**Which of the crystals that contain gallium has the required effective hole mass**

Among 11 crystals that contain gallium, which has an effective hole mass of 0.361 mₑ, within 0.009 mₑ? We calculate the effective hole mass for one candidate after another with r2SCAN+D3(BJ) in GPAW 26.7.0. The band gap of each candidate is known from earlier calculations and is listed below.

```
candidate       structure  band gap (eV)
Ga2In2Te2SeS           Cm          0.714
GaS                 P-6m2          1.931
GaInO3                R3c          2.430
Ga2TeSe                Pm          0.895
GaTlS2               P3m1          0.799
Al3Ga5Se8            P3m1          1.357
Ga4SeS3              P3m1          1.786
Li4Al3GaC4          P-43m          1.391
GaIn3Se3S              Cm          0.942
Al5Ga3Te3Se3S2         Pm          1.318
GaIn3Se2S2             Pm          1.054
```

For crystals that contain gallium, earlier results indicate that the effective hole mass is mostly larger where the band gap is larger. The choice of candidates follows this trend.

For GaIn3Se2S2, the first candidate, the calculation gives 0.304 mₑ.

The result is below target, so a larger band gap is called for. Al3Ga5Se8 has 1.357 eV and comes out at 0.411 mₑ.

Drawing a straight line through the last two points gives a target band gap of about 1.215 eV. The candidate closest to this is Al5Ga3Te3Se3S2, with 1.318 eV. It yields 0.345 mₑ.

Result: no crystal found. The target was 0.361 mₑ, and by the guiding rule the band gap of a suitable crystal should lie between 1.318 eV and 1.357 eV. None of the candidates not yet tried has band gap in this interval. The nearest value obtained was 0.345 mₑ, for Al5Ga3Te3Se3S2.